Calculations with TASK in GPAW, performed for one candidate at a time, were used to find which of 10 crystals with the half-Heusler structure has a band gap of 0.30 eV, within 0.05 eV. The crystal structures used here had previously been relaxed with PBEsol.

Already known for all candidates, the mean atomic mass is shown below.

| candidate | mean atomic mass (u) |
|---|---|
| ZrCoBi | 119.71 |
| ZrCoSb | 90.64 |
| ZrPtSi | 104.80 |
| YPdBi | 134.77 |
| YNiBi | 118.86 |
| TiNiSn | 75.09 |
| ZrCoP | 60.38 |
| ZrCoAs | 75.03 |
| TiNiSi | 44.88 |
| YPtBi | 164.32 |

For crystals with the half-Heusler structure, earlier results indicate that the band gap is mostly smaller where the mean atomic mass is higher. This served as a guide in the search.

The first candidate, TiNiSn, gives a band gap of 0.64 eV. With the value above the target, we turned to ZrCoSb, whose mean atomic mass is higher at 90.64 u, giving 1.39 eV. Moving away from the target, the result of ZrCoSb shows that the mean atomic mass is not the only relevant factor. We continued with further candidates. Next, YPtBi was chosen for its higher mean atomic mass of 164.32 u, since the previous value was too high. It yields 0.00 eV. From the last two results, a straight line meets the target at a mean atomic mass of roughly 148.42 u. Among those left, YPdBi is nearest with 134.77 u, and its result is 0.29 eV. The search among crystals stopped here, with the sought crystal identified after four runs.